**Target band gap of BiFeO3 (P4mm) and the pressure that yields it**

We search for the pressure at which the band gap of BiFeO3 (P4mm) reaches 0.414 eV within 0.006 eV, using rev-vdW-DF2 calculations in VASP. The available settings are limited to 0, 1, 2 and 3 GPa.

At 1 GPa, the first calculation yields 0.394 eV. The result lies below the target, so we probe 3 GPa to see which way the value moves. This run gives 0.341 eV. The last two runs define a straight line that meets the target at about 0.2 GPa. We therefore calculate at 0 GPa, the nearest option, which gives 0.425 eV. Between 0 GPa and 1 GPa, two adjacent settings, the result passes the target of 0.414 eV, but neither run lands within the tolerance. We report 0 GPa as the closest, with 0.425 eV. Linear interpolation places the target at about 0.4 GPa.